The volume per atom of InAs (zinc blende) is to be brought to 28.730 Å³, within 0.020 Å³, by choosing the strain along [001] under uniaxial stress. Each run is a PBE+D3 calculation in Quantum ESPRESSO. Only -2, -1, 0, +1 and +2 % may be used as settings for the runs.

Starting at +1 %, the calculation gives 28.800 Å³.

At present the value is too high. It is known that stretching a crystal usually gives it more volume, so the search moves to 0 %. This gives 28.724 Å³.

This is within the tolerance of the target, so the search ends here.

Interpolation between the runs puts the exact value of 28.730 Å³ at about +0.08 %.